We search 9 crystals of space group P4mm that contain molybdenum for a Young's modulus of 164.8 GPa, within 9.0 GPa, using MACE-MPA-0 calculations in MACE, one candidate after another. Known from earlier calculations, the formation energy of each candidate is given in the following table.

| candidate | formation energy (eV/atom) |
|---|---|
| TiTaMo2 | -0.09 |
| CoCuPtMo9 | 0.09 |
| AlNiRuMo | -0.31 |
| CuPtRuMo9 | 0.10 |
| NiCuPtMo9 | 0.06 |
| TiMoCN | -0.77 |
| TiIr3Ru3Mo | -0.31 |
| Nb3Mo3C4 | -0.28 |
| WMoSi2Ge2 | -0.22 |

In earlier results for crystals of space group P4mm that contain molybdenum, crystals with a higher formation energy mostly show a lower Young's modulus. That is the rule used here to select candidates. The search begins with WMoSi2Ge2, whose Young's modulus is 359.9 GPa. Since the result is too high, we pick a crystal with a higher formation energy, namely CuPtRuMo9 (0.10 eV/atom), and get 94.8 GPa. Drawing a straight line through the last two results gives a formation energy of about 0.02 eV/atom. The closest remaining candidate is NiCuPtMo9, at 0.06 eV/atom, which gives 163.3 GPa. Since the result lies within the tolerance, the search is over and this crystal is the one sought.